We want to know at which strain along [1-100] under uniaxial stress the density of MgZnCdO3 (P3m1) reaches 6.330 g/cm³, within 0.004 g/cm³. We answer this with PBE+D3(BJ) calculations in CP2K. Runs are available at -1.5, -0.75, 0 and +1.5 % and at no other settings.

A first calculation at 0 % returns 6.313 g/cm³. The value obtained so far is too low. Since stretching a crystal usually lowers its density, the next run uses -0.75 %, which gives 6.332 g/cm³. With this result inside the tolerance, we stop after two runs.